### Candidate sheets that contain sulfur for a prescribed interlayer binding energy

The search covers 12 sheets that contain sulfur. The target is an interlayer binding energy of 0.41 J/m² with a tolerance of 0.01 J/m², and each candidate is calculated singly with r2SCAN+D3(BJ) in GPAW.

The starting point is the layer spacing of each candidate, taken from earlier calculations. The table lists them.

```
candidate                          form  layer spacing (Å)
Bi2Te2S             parallel, Te over S              10.18
GeSeS           turned 180°, Se over Se               6.00
Al2SeS           turned 180°, Se over S               8.66
MoTeS              parallel, Te over Mo               6.66
GaInSeS            parallel, Se over In               8.12
HfSeS            turned 180°, Se over S               6.64
SnSeS               parallel, S over Se               6.84
WTeS       turned 180°, S over a hollow               6.76
Bi2S3                parallel, S over S              10.22
GaS                  parallel, S over S               8.39
In2SeS              parallel, S over Se               9.04
TaS2             turned 180°, S over Ta               6.16
```

Among sheets that contain sulfur, a larger layer spacing mostly goes with a smaller value of the interlayer binding energy, according to earlier results. The search uses this relation.

The calculation begins with Bi2S3 and yields 0.17 J/m². The target lies above this value. The next crystal should have a smaller layer spacing, and SnSeS, at 6.84 Å, is chosen. Its result is 0.17 J/m². The result is below the target. Moving to a smaller layer spacing leads to TaS2, whose layer spacing is 6.16 Å. The calculation gives 0.41 J/m². This crystal meets the target of 0.41 J/m² within the tolerance. Three runs were needed in total.